# Choosing the pressure to tune the maximum zone-centre phonon frequency without LO shift of HfN (rock salt)

At which pressure does the maximum zone-centre phonon frequency without LO shift of HfN (rock salt) reach 529.4 cm⁻¹, within 1.0 cm⁻¹? Calculations with PBEsol in Quantum ESPRESSO 7.5 answer this. No setting other than 0, 2, 4, 6 and 8 GPa can be run.

At 0 GPa, the starting value is 509.9 cm⁻¹. Since the first run was already at an end of the range and came out too low, all remaining settings lie on one side. 2 GPa is next and gives 516.6 cm⁻¹. A linear estimate from the last two runs puts the target at about 5.8 GPa, so we run the closest setting, 6 GPa, and get 529.7 cm⁻¹. After three runs, 6 GPa gives 529.7 cm⁻¹, which meets the target.